At which pressure does H2C3S2 (P2_1/c) have a volume per atom of 12.662 Å³? We accept a deviation of 0.200 Å³. The calculations use PET-MAD-S 1.6+D3(BJ) in UPET. Pick the setting from this list: 0, 1.5, 3, 4.5 and 6 GPa. Other values cannot be run.

First we calculate at 0 GPa. This gives 13.242 Å³.

The current value is too high. Because pressure lowers the volume per atom, the next setting is 1.5 GPa. This run gives 12.150 Å³. The search ends without a match. The results for 0 GPa and 1.5 GPa enclose 12.662 Å³, but both miss the tolerance. We report 1.5 GPa, which gives 12.150 Å³. A straight line between the two points gives roughly 0.8 GPa.